The aim was a density of 8.38 g/cm³ for Bi3Te2Se (P3m1), to within 0.01 g/cm³, by adjusting the strain along [1-100] under uniaxial stress. The calculations used PBE+D3(BJ) in GPAW. Please keep in mind that only -4.5, -3, -1.5 and 0 % can be computed. Intermediate settings are not accessible.

At -3 %, the calculation gives 8.42 g/cm³. Because stretching a crystal usually lowers its density, and the current value is too high, the appropriate next step is 0 %. The run there gives 8.34 g/cm³. Linearly, the target would be reached at about -1.5 %. The nearest setting available is -1.5 %, and it yields 8.38 g/cm³. With the result inside the tolerance, the search stops at this point.